Finding the thickness of a film with (100) faces that gives BaLi2GeS4 (I-42m) a target minimum direct gap

For BaLi2GeS4 (I-42m), the thickness of a film with (100) faces is varied until the minimum direct gap comes to 3.1 eV within 0.1 eV. Runs use VASP with r2SCAN. Only the settings 6.7, 10, 13.4 and 16.7 Å are available for runs.

At 16.7 Å, the first calculation gives 2.5 eV. The first run used an end of the available range and gave a value below the target. Only settings on one side remain, so 10 Å is run next. It gives 2.7 eV. Since the last step fell short, the next run goes on to 6.7 Å and gives 3.1 eV. The tolerance is met, which completes the search after three runs.